Out of 14 crystals that contain bismuth, we look for a crystal whose effective electron mass comes to 0.339 mₑ, allowing 0.030 mₑ. Its effective electron mass is computed candidate by candidate with r2SCAN in VASP. Before the search begins, it helps to recall the band gap of each candidate, which earlier calculations have already provided. These values are given in the following table.

```
candidate           band gap (eV)
Y3BiCl12 (Im-3m)              4.3
NaLiBi2Te4 (I-4m2)            0.6
LaAl2BiO6 (P4/nbm)            3.4
Bi2Se3 (Pnma)                 1.3
Cs3Bi (Fm-3m)                 0.8
LiBiO2 (R-3m)                 1.5
BiCl3 (P6_3/m)                3.5
AlBiO3 (R3m)                  3.1
LaIn2BiO6 (Pmn2_1)            3.3
LaAl2BiO6 (R32)               3.2
ScAl2BiO6 (R3)                3.5
Al2InBiP2 (Cm)                0.9
NaBiF6 (R-3)                  3.7
AlBiO3 (P6_3/mmc)             1.8
```

Since earlier results for crystals that contain bismuth show that a larger band gap mostly goes with a larger effective electron mass, the band gap of each candidate serves as a guide in choosing which one to try. Taking BiCl3 first, we obtain 0.779 mₑ. Because the last value is too high, the next candidate should have a smaller band gap. AlBiO3 (P6_3/mmc), at 1.8 eV, is chosen and yields 0.286 mₑ. The result falls short of the target. We therefore choose AlBiO3 (R3m), with its larger band gap of 3.1 eV, and the calculation gives 0.319 mₑ. This crystal is therefore the one the search was looking for.